Strain along [111] under uniaxial stress as a control on the volume per atom of AlB3N4 (P-43m)

At which strain along [111] under uniaxial stress does the volume per atom of AlB3N4 (P-43m) reach 7.366 Å³, within 0.010 Å³? We answer this with GFN1-xTB calculations in tblite 0.8.0. The calculations can be set up for the following settings and no others: 0, +1.5, +3 and +4.5 %.

We start at 0 % and obtain 7.235 Å³. So far the result is too low. We know that stretching a crystal usually gives it more volume. This points to +1.5 % as the next setting, which gives 7.302 Å³. Fitting a straight line to the last two results puts the target near +2.9 %. The run at +3 %, the nearest setting, gives 7.370 Å³. This falls within the tolerance. The search is complete after three runs.